Finding the strain along [100] under uniaxial stress that gives VW3S8 (Pmm2) a set transverse strain

The transverse strain of VW3S8 (Pmm2) depends on the strain along [100] under uniaxial stress. We look for the setting that gives -0.120 %, within 0.020 %. Each run uses GFN1-xTB in tblite 0.8.0. We restrict the search to the settings we can compute, which are -1.6, -0.8, +0.8 and +1.6 %.

We start at -1.6 %. The result is 0.229 %.

Here a crystal that is stretched in one direction usually shrinks across it. Our result is too high, so +0.8 % is the sensible next step. It yields -0.124 %.

At +0.8 % we get -0.124 %. That meets the target, after two runs in total.